Our aim is to tune the pressure until the density of LiCl (wurtzite) equals 1.81 g/cm³ within 0.01 g/cm³, with every step computed using PBE in VASP 6.6.1. A run is possible at each of 0, 1, 2, 3 and 4 GPa, and these are the only settings we can use.

Starting at 0 GPa, we obtain 1.68 g/cm³. The result up to this point is too low. It is known that pressure raises the density, so the setting has to be shifted accordingly, and with 1 GPa the calculation gives 1.75 g/cm³. A linear estimate from the last two runs places the target at roughly 1.9 GPa, so the next run is at the nearest available setting, 2 GPa. It gives 1.81 g/cm³. Since this is within the tolerance, no further runs are needed, and the search ends after three runs.